Share of Si replaced by Ge as a control on the density of Si3P4 (P6_3/m)

Goal: a density of 3.376 g/cm³ for Si3P4 (P6_3/m), within 0.050 g/cm³, by choice of share of Si replaced by Ge. The runs are done with PBE in GPAW 26.7.0. The choice of settings is limited to 0, 33.3, 66.7, 83.3 and 100 %.

At 33.3 %, the first calculation yields 2.644 g/cm³. The result falls short of the target. A second run at 0 % is needed to see the trend, and it yields 2.256 g/cm³.

Fitting a straight line to the last two results puts the target near 96 %. The run at 100 %, the nearest setting, gives 3.347 g/cm³. This meets the target of 3.376 g/cm³ within the tolerance, and the search stops.